Here the goal is a density of 2.400 g/cm³ for BN (P-6m2), within 0.005 g/cm³, and the setting to vary is pressure. All runs use rev-vdW-DF2 in Quantum ESPRESSO. The available runs are at 0, 0.5, 1 and 1.5 GPa, and computing at any other setting was not possible.

At 1 GPa, the first calculation comes out at 2.376 g/cm³. The value so far is too low. Since pressure raises the density, the next setting to try is 1.5 GPa, which gave 2.402 g/cm³. That is within tolerance of the target, so the search stops here. By interpolation between the runs, the setting for exactly 2.400 g/cm³ is near 1.462 GPa.